# Selection of a crystal with a target density from crystals that contain ruthenium

To find which of 14 crystals that contain ruthenium has a density of 9.670 g/cm³ within 0.300 g/cm³, calculations with PBE in VASP 6.6.1 were carried out candidate by candidate. Known values of mean atomic mass for the candidates are given in the table.

```
candidate            mean atomic mass (u)
AlRu (R-3m)                         64.03
Co5RuSi6 (P4/mmm)                   47.02
CaRu2O4 (P1)                        43.74
TaRu2 (P-62m)                      127.70
Al10Ni4Pd4PtRu (Pm)                 61.32
Gd3Ru (P6/mmm)                     143.20
Ru3Mo2 (P-3m1)                      99.02
Ru3Se (Cu3Au type)                  95.55
Rh2Ru (P6/mmm)                     102.30
Ru3B2 (Pm-3m)                       64.97
Ru2C (P-3m1)                        71.38
IrRu2 (cubic Laves)                131.45
K3RuW (P4mm)                        80.44
Pd3RuTe2 (P-3m1)                   112.59
```

For crystals that contain ruthenium, earlier results indicate that the density is mostly higher where the mean atomic mass is higher. This was taken into account when the candidates were chosen.

The calculation for CaRu2O4, taken first, gave 5.964 g/cm³.

This result is too low, so a candidate with a higher mean atomic mass was taken next: K3RuW, with a mean atomic mass of 80.44 u. It gave 2.819 g/cm³.

Contrary to expectation, the result for K3RuW lies further from the target, so the mean atomic mass alone is not decisive. Further candidates were then calculated. As the value fell short of the target, Gd3Ru, whose mean atomic mass is higher at 143.20 u, was calculated next and gave 9.558 g/cm³.

The result matches the target of 9.670 g/cm³, and the search among the crystals was ended.